# Finding the isotropic strain that gives CdTe (zinc blende) a chosen band gap

Wanted is the isotropic strain at which the band gap of CdTe (zinc blende) comes to 0.98 eV, give or take 0.01 eV. The answer comes from calculations with r2SCAN in the unnamed code. Runs are possible only at 0, +0.5, +1, +1.5, +2, +2.5 and +3 %.

The first run, at 0 %, gives 1.17 eV. The first run used an end setting. Its result is too high. So the remaining candidates all lie on one side. The run at +1.5 % comes next. It yields 1.02 eV. Joined by a straight line, the last two runs reach the target at about +1.90 %. So the next run is at +2 %, the nearest setting available. It gives 0.98 eV. This is within the tolerance of the target. The search ends with three runs in total.